We want to find the pressure at which BN (zinc blende) has a volume per atom of 5.76 Å³, give or take 0.01 Å³. To do so, we run calculations with PET-MAD-S 1.6 in UPET. Only the following settings can be computed: 0, 2, 4 and 6 GPa.

At 2 GPa, the starting point, the result is 5.82 Å³. With the current result too high, physics offers a clear hint: pressure lowers the volume per atom. Following that hint, the search moves to 4 GPa, which gives 5.79 Å³. Following a straight line through the latest two runs leads to roughly 6.0 GPa. At 6 GPa, the closest setting, the value is 5.76 Å³. This is close enough to the target of 5.76 Å³, so the search stops after three runs.